The question here concerns BeCdSeS (P3m1): what biaxial strain in the (0001) plane brings its band gap to 0.91 eV, give or take 0.02 eV? Calculations with PBEsol, carried out in VASP, provide the answer. In answering it, we can draw only on calculations at -2.25, -1.5, -0.75 and 0 %, the settings at which runs are possible.

At 0 %, the initial run gives a value of 1.01 eV. An extreme setting was used for the first run, and the value it produced is too high. This leaves settings on one side only, and the natural next step is -1.5 %. That run gives 0.82 eV.

A straight line through the last two runs reaches the target at about -0.79 %. The nearest available setting is -0.75 %, and there the result is 0.92 eV. Since this is within the tolerance, no further runs are needed, and the search ends after three runs.